## Tuning the density of TiIr3 (Cu3Au type) through the share of Ir replaced by Zn

At which share of Ir replaced by Zn does the density of TiIr3 (Cu3Au type) reach 7.97 g/cm³, within 0.40 g/cm³? Calculations with PET-OMAD-S in UPET are used to find out. Only the settings 0, 33.3, 66.7, 83.3 and 100 % can be computed.

Run one is made at 66.7 % and gives 10.94 g/cm³. The result lies above the target. To learn which way to move, a second run is made at 83.3 %. It gives 9.00 g/cm³. The direction was right and the step too short. At 100 %, further on, the value is 7.08 g/cm³. No available setting reaches the target of 7.97 g/cm³ within the tolerance. It lies between the results for the neighbouring settings 83.3 % and 100 %. The closer of these is 100 %, which gives 7.08 g/cm³. By linear interpolation, the target would be reached at about 92 %.

All runs are collected in the following table, in chronological order.

| share replaced (%) | density (g/cm³) |
|---|---|
| 66.7 | 10.94 |
| 83.3 | 9.00 |
| 100 | 7.08 |